MACE-MPA-0 calculations in MACE are used to identify, among 13 crystals that contain antimony, a crystal whose longitudinal speed of sound equals 6.5 km/s within 0.1 km/s. One candidate is calculated at a time. The candidates are listed below together with their known mean atomic masses.

```
candidate,structure,mean atomic mass (u)
Zn4Bi3Sb,P-6m2,126.3
Al2GaIn3Sb4As2,C2,92.1
BaIn2SbP,P6_3mc,103.9
Ga4BSb2As3,R3m,75.8
MoSb,CsCl type,108.9
In3SbN2,I-4m2,82.4
Al2In6Sb5As3,C2,98.5
Ge3Sb4,P31c,100.7
Li2TaSbO6,R-3,41.3
Ga4SbAsP2,Cm,67.2
Ga3InSbP3,R3m,67.3
Al8In2Sb4AsP5,Cm,58.1
ZnSnSbP,Pmm2,84.2
```

Candidates are selected on the basis that, for crystals that contain antimony, earlier results mostly link a higher mean atomic mass with a lower longitudinal speed of sound.

The first candidate, BaIn2SbP, yields a longitudinal speed of sound of 3.5 km/s. The result lies below the target, and the next candidate is therefore Li2TaSbO6, whose mean atomic mass is lower at 41.3 u. A value of 6.5 km/s is obtained. The target of 6.5 km/s is thus met by this crystal, and no further candidates were examined.